**Matching a wanted volume per atom within crystals that contain lanthanum**

Among 14 crystals that contain lanthanum, I looked for one with a volume per atom of 19.54 Å³, within 0.80 Å³. I calculated the volume per atom with r2SCAN in VASP, one candidate at a time. For all candidates the mean atomic mass was known beforehand, as listed here.

```
candidate     structure  mean atomic mass (u)
La3GaIn2Pt3        Amm2                   145
LaSO               Cmce                    62
La2ScAlO6           R-3                    45
LaAu2Si2         I4/mmm                   118
KNaLa2Sn4O12     I4/mmm                    50
SrLaTiFeO6        F-43m                    43
La5Sn3I        P6_3/mcm                   131
La2MnNiO6         Fm-3m                    49
La3YO6               Pm                    60
La2MgInAg4       P4/mmm                   106
La4BiSb3          Pm-3m                   141
La2Br3Cl3           P-6                    78
KLaSiS4          P2_1/m                    48
Sr2LaTaO6        P4/mmm                    59
```

Among crystals that contain lanthanum, the earlier calculations mostly pair a higher mean atomic mass with a larger volume per atom. I applied this rule only to crystals that contain lanthanum when choosing the next candidate.

For the first candidate, SrLaTiFeO6, I obtained 12.03 Å³.

The result was below the target, so the next run was La2Br3Cl3, with its higher mean atomic mass of 78 u. It gave 29.04 Å³.

Following a straight line through the last two results leads to a mean atomic mass of about 58 u. I ran Sr2LaTaO6, the nearest remaining candidate at 59 u, and obtained 16.16 Å³.

The last two results place the target at a mean atomic mass of about 64 u on a straight line. Nearest among the remaining crystals is LaSO (62 u), which gave 19.50 Å³.

Since this result is within the tolerance, I stopped here. This is the crystal the search was for.